For NbRu6Mo (P4/mmm), the biaxial strain in the (001) plane is varied until the density reaches 11.24 g/cm³ within 0.01 g/cm³. All runs use r2SCAN in VASP 6.6.1. Runs are available only at the following settings: 0, +1, +2 and +3 %.

At 0 %, the first run yields 11.53 g/cm³. The result is too high, and because stretching a crystal usually lowers its density, the search moves to +1 %. This run gives 11.43 g/cm³. From the last two runs, a linear estimate places the target at about +2.9 %. At +3 %, the nearest setting available, the result is 11.24 g/cm³. With this result inside the tolerance, the workflow finishes after three runs.